## Identification of a crystal with a specified change in volume per atom among sulfur-doped crystals

The task was to find which of 8 sulfur-doped crystals has a change in volume per atom of 4.32 %, within 0.20 %. The change in volume per atom was calculated for one candidate at a time with PBEsol in the unnamed code. The distance to the site's neighbours of each candidate was already known from earlier calculations and is listed below.

```
candidate,crystal structure,defect,mean distance to neighbours (Å)
Ca3GeO,Pm-3m,"S-doped, cell of 40 atoms",2.53
CaCuO2,P4/mmm,"S-doped, cell of 32 atoms",2.08
InP,rock salt,"S-doped, cell of 32 atoms",2.76
RuO2,P4_2/mnm,"S-doped, cell of 24 atoms",2.13
Cd3As2,P4_2/nmc,"S-doped, cell of 40 atoms",2.80
Hf2TiN3,P2_1/m,"S-doped, cell of 24 atoms",2.41
Ta2CN,Cmc2_1,"S-doped, cell of 32 atoms",2.37
Ba2CuO3,Immm,"S-doped, cell of 30 atoms",2.24
```

The choice was guided by earlier results for sulfur-doped crystals, among which a larger distance to the site's neighbours mostly went with a smaller change in volume per atom. The first candidate was S-doped Ta2CN, with a change in volume per atom of 2.55 %. With the result too low, the search moved to a smaller distance to the site's neighbours: S-doped RuO2 (2.13 Å), which gave 3.76 %. The value was below the target. S-doped CaCuO2 followed, with a smaller distance to the site's neighbours of 2.08 Å, and yielded 4.45 %. The result met the target of 4.32 % within the tolerance, so this was the crystal being sought.